Determination of the biaxial strain in the (0001) plane at which Ga5In3Se6S2 (P3m1) reaches a target density

The question is at which biaxial strain in the (0001) plane the density of Ga5In3Se6S2 (P3m1) equals 4.78 g/cm³, to within 0.01 g/cm³. It is answered by rev-vdW-DF2 calculations carried out in VASP 6.6.1. Runs are available only at the following settings: -1, 0, +1 and +2 %.

Run 1, at +1 %: 4.85 g/cm³. The current result is too high. It is known that stretching a crystal usually lowers its density. Accordingly, +2 % is chosen next. Result: 4.78 g/cm³. This value lies within the tolerance around the target of 4.78 g/cm³, so the search stops here.